Tuning the longitudinal speed of sound of Pt (fcc) by pressure

The target is a longitudinal speed of sound of 3.914 km/s for Pt (fcc), with a tolerance of 0.020 km/s. We vary the pressure and compute each setting with PET-OMAD-S in UPET 0.3.1. We restrict the calculations to the settings 0, 2.5, 5 and 10 GPa, since the setup admits no others.

At 0 GPa, the first calculation yields 3.828 km/s. With the first setting at the edge of the range and its value too low, the search has only one direction to go. It proceeds to 5 GPa, which gives 4.012 km/s.

A linear estimate from the last two runs places the target near 2.3 GPa. We run at 2.5 GPa, the closest setting available, and obtain 3.926 km/s. The value falls within the tolerance. We stop the search.